Searching crystals of space group P-4m2 for a chosen minimum direct gap

The question is which of 10 crystals of space group P-4m2 has a minimum direct gap of 1.682 eV, within 0.050 eV. We calculate the minimum direct gap with HSE06@PBE in GPAW 26.7.0, one candidate at a time. One thing to keep in mind: the structures were relaxed beforehand with a different method, PBEsol. The mean atomic mass of every candidate is known in advance, so here it is.

```
candidate	mean atomic mass (u)
Si5Ge3	45
AlGa7P8	48
Al3InSb4	85
ZrHfSe4	98
RbCaInP2	60
CdSnTe2	122
Hf3SnO8	65
InAlN2	42
Cs2Sn2I3Cl3	99
SiGePb2O8	54
```

We can lean on what is known for crystals of space group P-4m2. There, those with a higher mean atomic mass have mostly shown a smaller minimum direct gap, and this guides the choice.

Let's begin with Hf3SnO8. Its minimum direct gap is 4.277 eV. Too high. We go to a higher mean atomic mass and take CdSnTe2, whose mean atomic mass is 122 u. That gives 1.136 eV. The value is below the target, so we move to Cs2Sn2I3Cl3, with its lower mean atomic mass of 99 u. It gives 0.610 eV. Against what the rule of thumb suggests, Cs2Sn2I3Cl3 takes us further from the target, which shows the mean atomic mass isn't the whole story. We're under the target, so the next candidate should have a lower mean atomic mass. Al3InSb4 has 85 u, and it comes out at 1.676 eV. That meets the target of 1.682 eV within the tolerance, so this crystal is the answer. The search took four runs.